The task is to find, among 10 crystals that contain aluminium, one with an effective electron mass within 0.01 mₑ of 0.04 mₑ. Each candidate requires a separate HLE17 calculation in VASP. Crystal structures were relaxed beforehand with r2SCAN.

The band gap of each candidate is known from earlier calculations and is listed below.

| candidate | structure | band gap (eV) |
|---|---|---|
| Al3In2As3P2 | R3m | 1.18 |
| AlGaAg2S4 | I-4 | 2.59 |
| Al4AsP3 | Amm2 | 2.48 |
| Al2GaBiAs2 | I-4m2 | 0.38 |
| AlGa2In2P5 | R3m | 1.27 |
| Al4AgAu3O8 | Imm2 | 1.31 |
| Al2GaSbAs2 | I-4m2 | 1.14 |
| Al2PN | Pmc2_1 | 1.30 |
| Al2GaAs2P | I-4m2 | 1.96 |
| AlInAsP | P3m1 | 1.11 |

Rule from earlier results, limited to crystals that contain aluminium: a larger band gap mostly goes with a larger effective electron mass. This rule guides the choice.

Starting with Al2GaSbAs2, the calculated effective electron mass is 0.09 mₑ. Too high. Next: AlInAsP, with a smaller band gap (1.11 eV). Result: 0.11 mₑ. The result for AlInAsP moved away from the target, contrary to the rule of thumb, so the band gap does not determine the outcome alone. The search continues. Since the value lies above the target, Al2GaBiAs2 is chosen for its smaller band gap of 0.38 eV. It yields 0.03 mₑ. With this result the crystal matches the target of 0.04 mₑ within the tolerance, and the search stops.